## Finding the biaxial strain in the (110) plane at which AlP (zinc blende) has the required volume per atom

At which biaxial strain in the (110) plane does the volume per atom of AlP (zinc blende) reach 19.974 Å³, within 0.040 Å³? This is answered with LDA calculations in CP2K 2026.2. Calculations can be carried out only at the following settings: -1.6, -0.8, 0, +0.8 and +1.6 %.

The first run, at −1.6 %, gives 19.574 Å³.
It is known that stretching a crystal usually gives it more volume. With the current value too low, the search moves to 0 %, and the run returns 20.002 Å³.
This meets the target of 19.974 Å³ within the tolerance, and no further runs are needed after two runs.
For exactly 19.974 Å³, interpolation between runs gives about −0.105 %.